## Search over biaxial strain in its plane for a target band gap of MoO3 (single layer)

The aim was to find the biaxial strain in its plane at which the band gap of MoO3 (single layer) reached 1.83 eV, within 0.03 eV. Each run was a PBEsol calculation in Quantum ESPRESSO. Only -2, -1, 0, +1 and +2 % were available as settings for the runs.

The first calculation was done at 0 % and gave 1.67 eV. The value fell short of the target, and one run alone gave no direction. A run at -2 % followed and gave 1.32 eV.

From the last two runs, a linear estimate placed the target near +0.9 %. The closest setting that could be used was +1 %, where the value was 1.83 eV. Since this lay within the tolerance, the search was complete.